Which of 11 cadmium-doped crystals has a change in volume per atom of 0.92 %, within 0.07 %? The change in volume per atom is calculated with PBEsol in the unnamed code, one candidate at a time.

The following table lists the distance to the site's neighbours of the candidates. All values come from earlier calculations.

| candidate | crystal structure | defect | mean distance to neighbours (Å) |
|---|---|---|---|
| InAgO2 | R-3m | Cd-doped, cell of 28 atoms | 2.283 |
| ZnCu2GeS4 | I-42m | Cd-doped, cell of 40 atoms | 2.504 |
| GaIn3Te4 | P-1 | Cd-doped, cell of 32 atoms | 3.016 |
| AlGa2P3 | P3m1 | Cd-doped, cell of 36 atoms | 2.492 |
| Mg3Sc | Cu3Au type | Cd-doped, cell of 32 atoms | 3.139 |
| ZrAg5 | P4/mmm | Cd-doped, cell of 24 atoms | 2.955 |
| Al | hcp | Cd-doped, cell of 48 atoms | 2.898 |
| MgAl2Cu | Cmcm | Cd-doped, cell of 48 atoms | 2.986 |
| Lu2Zn17 | R-3m | Cd-doped, cell of 38 atoms | 2.655 |
| NaAg2 | P6/mmm | Cd-doped, cell of 27 atoms | 3.018 |
| GaPt5P | P4/mmm | Cd-doped, cell of 28 atoms | 2.826 |

In earlier results for cadmium-doped crystals, the distance to the site's neighbours and the change in volume per atom mostly move in opposite directions. A larger distance to the site's neighbours thus points to a smaller change in volume per atom. This guides the choice.

The first candidate is Cd-doped ZnCu2GeS4. Its change in volume per atom comes out at 1.28 %. This lies above the target. We therefore try Cd-doped GaPt5P, whose distance to the site's neighbours is larger, at 2.826 Å. Its result is 0.95 %. This is the crystal that was looked for. The search took two runs.